Task: find the biaxial strain in the (0001) plane at which the density of SiO2 (P3_221) reaches 2.59 g/cm³, within 0.01 g/cm³. Calculations use non-SCC DFTB in DFTB+. The search is confined to -1, 0, +1 and +2 %, since runs are possible at these settings only.

The first run, at 0 %, gives 2.71 g/cm³.

The result so far is too high, and stretching a crystal usually lowers its density. On that basis the search continues with +2 %, which returns 2.60 g/cm³. This agrees with the target within tolerance, which ends the search.